The question is which of 12 crystals that contain nitrogen has an effective hole mass of 1.245 mₑ, within 0.050 mₑ. I answer it by calculating the candidates one after another with LDA in PySCF 2.15.1. The crystal structures used here had already been relaxed with PBEsol before I ran these calculations. I start from earlier calculations, which give the minimum direct gap for every candidate:

| candidate | structure | minimum direct gap (eV) |
|---|---|---|
| Al2GaInN4 | P-42m | 1.98 |
| Sc2AlGaN4 | P3m1 | 2.80 |
| BN | zinc blende | 8.72 |
| AlGa2N3 | P6_3mc | 2.51 |
| YAlN2 | P-4m2 | 2.10 |
| Li3N | P6/mmm | 1.50 |
| GaN | wurtzite | 1.89 |
| AlGaIn2N4 | P3m1 | 0.52 |
| YAl2GaN4 | P-42m | 2.60 |
| GaN | zinc blende | 1.73 |
| GaAlN2 | P-4m2 | 2.88 |
| HfSi5N8 | F-43m | 3.42 |

Earlier results for crystals that contain nitrogen show that those with a larger minimum direct gap mostly have a larger effective hole mass, and I used this to guide my choice.

1. I started with Al2GaInN4. Its effective hole mass comes out as 0.492 mₑ.
2. The value is too low. So the next pick is HfSi5N8, whose minimum direct gap is larger, at 3.42 eV. It gives 1.272 mₑ.

This is the crystal I was looking for, so the search ends after two runs.